# Adjustment of strain along [1-100] under uniaxial stress to reach a specified volume per atom for LiScS2 (R-3m)

The strain along [1-100] under uniaxial stress at which the volume per atom of LiScS2 (R-3m) reaches 17.51 Å³, within 0.01 Å³, is determined from PBEsol calculations performed with VASP 6.6.1. Runs could be performed at 0, +0.75, +1.5 and +2.25 % only.

At 0 %, a value of 17.29 Å³ is obtained. The value obtained so far was too low. Since stretching a crystal usually gives it more volume, the search was moved to +0.75 %, where 17.36 Å³ was obtained. A linear estimate from the last two runs places the target near +2.36 %, so the closest available setting, +2.25 %, is used next and yields 17.51 Å³. This result is within the tolerance, so the search was concluded.